For ZrN (rock salt), we look for the biaxial strain in the (001) plane that gives a density of 7.17 g/cm³ (within 0.02 g/cm³). Calculations with WC in SIESTA 5.4.2 will tell us. The answer must come from the settings we can actually run. Those are 0, +0.8, +1.6 and +2.4 %, and only those.

Run one, at +0.8 %, gives 7.23 g/cm³. Physics tells us that stretching a crystal usually lowers its density. The value is too high, so we step to +2.4 %. The result is 7.05 g/cm³. Draw a straight line through the last two runs. It reaches the target at about +1.33 %. The nearest available setting is +1.6 %. It gives 7.14 g/cm³. No setting reaches the target. The target of 7.17 g/cm³ lies between the results for +0.8 % and +1.6 %, which are neighbours, but neither is within the tolerance. The closest is +1.6 %, with 7.14 g/cm³. A straight line between the two results reaches the target at about +1.33 %.